So, for SiSn (rock salt): which share of Sn replaced by Ge brings its Debye temperature to 331.3 K, to within 4.0 K? We'll work it out with PET-OMAD-S, using UPET 0.3.1. We can only run it at 25, 50, 75 and 100 %, so those are the settings to pick from.

Our first run is at 100 %, and it comes out at 365.6 K. Here the first run already used the outermost setting and landed too high. With only one side left to try, we take 75 %, and the result is 332.1 K. So we're within the tolerance, and that ends the search.